## Tuning the volume per atom of AlN (zinc blende) through the share of Al replaced by Sc

The aim of this part of the work was to locate the share of Al replaced by Sc for which the volume per atom of AlN (zinc blende) equals 12.363 Å³ within a tolerance of 0.200 Å³. The calculations were carried out with HSE06 in the unnamed code. Since runs are possible only at 0, 25, 50, 75 and 100 %, the answer is restricted to these values.

Starting at 75 %, we obtain 13.331 Å³. With the value above the target and only one run available, we probed the dependence with a calculation at 25 %, which gives 11.350 Å³. From a linear estimate through the previous two runs, the target should lie at about 51 %. The closest setting that can be used is 50 %, and it gives 12.322 Å³. The result is thus within the tolerance, and the search concluded after three runs in total.